Calculations with PBE, performed with the unnamed code, are used to establish at which uniaxial strain along z the energy above the undeformed crystal of SrTiO3 (cubic perovskite) comes to 3.8 meV/atom within 0.5 meV/atom. The settings open to calculation are restricted to +0.6, +1.2, +1.8, +2.4 and +3 %.

The starting point is +1.2 %, for which 1.6 meV/atom is found. Because the current result is too low and the energy rises as the crystal is deformed further, the search proceeds to +1.8 %. The value found there is 3.6 meV/atom. This is within the tolerance, and the search ends.